I look among 8 crystals of space group C2/m for one with a minimum direct gap of 3.33 eV, within 0.07 eV. Each candidate is calculated separately with HSE06 in VASP 6.6.1. For the structures themselves I relied on a prior relaxation with PBEsol. For each candidate I already have the mean atomic mass, shown in the table below.

```
candidate   mean atomic mass (u)
Pb5TeSe4                     148
Sb2Te2Se                     116
NaCo2AgO4                     39
Bi4BrNO4                      99
Y2ScInN4                      49
GaIn3Cu4O8                    50
Y2ScAlN4                      38
Y2ScGaN4                      44
```

Among crystals of space group C2/m, earlier results show that a higher mean atomic mass mostly comes with a smaller minimum direct gap. So I use the mean atomic mass to decide which candidate to try. Starting with Sb2Te2Se, I find 0.28 eV. The result is below the target. I therefore choose NaCo2AgO4, with a lower mean atomic mass of 39 u, and get 3.34 eV. So this crystal is the one I wanted, and I stop here.